### Finding a crystal with a given effective electron mass among crystals of space group P4/mmm

Among 12 crystals of space group P4/mmm, we look for an effective electron mass of 0.34 mₑ with a tolerance of 0.02 mₑ. The effective electron mass of each candidate is calculated with PBEsol in CP2K 2026.2, one at a time. Before these calculations, the structures had been relaxed with r2SCAN, which is a different method. The following table gives the band gap of the candidates, taken from earlier calculations.

```
candidate	band gap (eV)
BaSr2Zr3O9	3.133
NaSn2BiO6	1.609
BaSrHfTiO6	1.786
Sr3HfSn2O9	1.783
NaLaSn2O6	1.438
Ba3HfSn2O9	1.334
LaAl2BiO6	2.757
NaScSn2O6	1.513
Ba3Zr2HfO9	3.111
SrTi2PbO6	1.838
Sr2TiSnO6	1.850
BaSr2Sn3O9	0.873
```

Among crystals of space group P4/mmm, a larger band gap mostly goes with a larger effective electron mass, as earlier results show. We use this to choose among the candidates.

We start with NaLaSn2O6, which gives 0.20 mₑ. The value is short of the target, so a crystal with a larger band gap comes next. For SrTi2PbO6, with 1.838 eV, the result is 0.59 mₑ. From the last two results, a straight line points to a band gap near 1.582 eV. NaSn2BiO6 is nearest among those left, with 1.609 eV, and gives 0.35 mₑ. The result lies within the tolerance around the target, which makes this crystal the answer to the search.